Search among crystals that contain tin for a target density

The search covers 10 crystals that contain tin, with a target density of 6.21 g/cm³ and a tolerance of 0.20 g/cm³. Calculations are made with PBEsol in VASP 6.6.1, one candidate at a time.

The mean atomic mass, already known for each candidate, is listed below.

```
candidate           mean atomic mass (u)
CuAuPdSn (Pmm2)                   121.41
AlCu6Sn (Pmm2)                     65.87
ZnSn2O5 (Cmcm)                     47.85
BaZr2SnO6 (Pmm2)                   53.45
SnCO4 (P2_1)                       32.45
Ba2TaSnO6 (P4/mmm)                 67.03
Si3Ge4Sn (P3m1)                    61.69
CdAg2SnS4 (Pmn2_1)                 71.89
Si2SnCO8 (Imm2)                    26.24
Zn2AgSn (F-43m)                    89.33
```

Among crystals that contain tin, a higher mean atomic mass has mostly been found together with a higher density in earlier calculations, and the search is guided accordingly.

For AlCu6Sn, the first candidate, the density comes out as 8.46 g/cm³. This is too high, so a crystal with a lower mean atomic mass is taken next: ZnSn2O5, with 47.85 u. It gives 6.03 g/cm³. With two runs made in total, this crystal is identified as the one sought.